For AlBN2 (Pmn2_1), the thickness of a film with (100) faces is varied until the surface energy equals 1.05 J/m² within 0.03 J/m². All runs use PBEsol in GPAW. Runs are restricted to the settings 4.2, 7.1, 9.9 and 12.7 Å.

A first run at 9.9 Å gives 0.90 J/m².
This lies below the target. For a second point, the run at 4.2 Å gives 1.54 J/m².
The target lies between the results at 4.2 Å and 9.9 Å. Next, 7.1 Å is run, between the two, giving 1.05 J/m².
This is close enough to the target. The search was completed in three runs.

A summary of every run is given below, in the order of execution.

```
thickness (Å)	surface energy (J/m²)
9.9	0.90
4.2	1.54
7.1	1.05
```